### Tuning the density of Ba2ZrSnO6 (P4/mmm) by biaxial strain in the (100) plane

Using VASP with PBEsol, we searched for the biaxial strain in the (100) plane that brought the density of Ba2ZrSnO6 (P4/mmm) to 6.55 g/cm³, within a tolerance of 0.02 g/cm³. Only the settings -1.5, 0, +1.5 and +3 % were available for the calculations.

We started at 0 % and obtained 6.68 g/cm³.

The next step followed from the fact that stretching a crystal usually lowers its density. Given that the value so far was too high, +3 % was evaluated and produced 6.40 g/cm³.

A straight line through the last two runs reached the target at about +1.4 %. The nearest available setting, +1.5 %, gave 6.54 g/cm³.

The result was accordingly accepted as matching the target of 6.55 g/cm³, and the search was stopped.